This section follows a search among 10 crystals that contain nitrogen for a density of 7.6 g/cm³, within 0.2 g/cm³, in which the candidates are calculated one at a time with r2SCAN in VASP.

The table below lists the mean atomic mass, already known, for each of the candidates.

\begin{tabular}{lrr}
\hline
candidate & structure & mean atomic mass (u) \\
\hline
NbMo3N4 & P-3m1 & 55 \\
Lu3InN & Pm-3m & 131 \\
TaNb3C2N2 & Pmm2 & 64 \\
NaAsIN & R3m & 60 \\
AlN & WC type & 20 \\
GaIn2N3 & Immm & 57 \\
TaW2MoN4 & Amm2 & 88 \\
Zr3NbMo2N6 & Cm & 54 \\
HfTi3N2 & Amm2 & 58 \\
Nb2MoN3 & C2/m & 54 \\
\hline
\end{tabular}

In earlier results for crystals that contain nitrogen, the mean atomic mass and the density have mostly risen together, so that a higher mean atomic mass points to a higher density. This serves as a guide for the search. Taking GaIn2N3 as the first candidate, we obtain a density of 8.1 g/cm³. As the last result is too high, we move to Zr3NbMo2N6, whose mean atomic mass is lower at 54 u, and obtain 7.7 g/cm³. With this value inside the tolerance, the crystal in question has been found.